### Finding the biaxial strain in the (110) plane at which LuNi2B2C (I4/mmm) reaches a target in-plane stress

Calculations with PBE in VASP 6.6.1 were used to determine the biaxial strain in the (110) plane at which LuNi2B2C (I4/mmm) attains an in-plane stress of -3.2 GPa, within 0.4 GPa. Within this study, runs can be made at -1, -0.5, +0.5 and +1 % and at no other setting.

Our initial setting of +0.5 % gives 2.0 GPa. At this stage the result was too high. It is known that more stretching needs more tensile stress, so -0.5 % was chosen next, giving -2.0 GPa.

The linear estimate from the last two runs is about -0.80 %. Choosing the nearest setting, -1 %, gives -4.0 GPa. Between the adjacent settings -1 % and -0.5 % the result passes through the target of -3.2 GPa, yet neither falls within the tolerance. -1 % gives the nearest value, -4.0 GPa. Interpolating linearly, the target would be met at about -0.80 %.